### Matching a target maximum zone-centre phonon frequency without LO shift within crystals of space group I4/mmm that contain gallium

From 11 crystals of space group I4/mmm that contain gallium, find one with a maximum zone-centre phonon frequency without LO shift of 246.29 cm⁻¹, to within 5.00 cm⁻¹. Candidates are calculated singly with PET-OMat-S in UPET. The bulk modulus of each candidate is known from earlier calculations:

| candidate | bulk modulus (GPa) |
|---|---|
| TiMn2Ga5 | 107 |
| TiCr2Ga5 | 69 |
| Y2GaN3 | 143 |
| TiGa5Fe2 | 105 |
| LuGa2Ni2 | 111 |
| LaMn4Ga8 | 75 |
| GdGa8Ru4 | 128 |
| Ga2In3 | 37 |
| CeGa2Co2 | 100 |
| SrLi2Ga2 | 32 |
| AlGa2Fe9 | 114 |

Guide for the choice: in earlier results for crystals of space group I4/mmm that contain gallium, the maximum zone-centre phonon frequency without LO shift is mostly higher where the bulk modulus is higher. Candidate one, TiGa5Fe2, has a maximum zone-centre phonon frequency without LO shift of 256.77 cm⁻¹. The result lies above the target, so LaMn4Ga8, whose bulk modulus is lower at 75 GPa, is tried. It gives 256.93 cm⁻¹. With LaMn4Ga8, the result moved away from the target, which the rule of thumb did not predict. Bulk modulus is not everything, and the search continues. To bring the value down, TiCr2Ga5 is taken next, since its bulk modulus is lower (69 GPa). The result is 246.60 cm⁻¹. This is the crystal that was looked for, so the search ends here.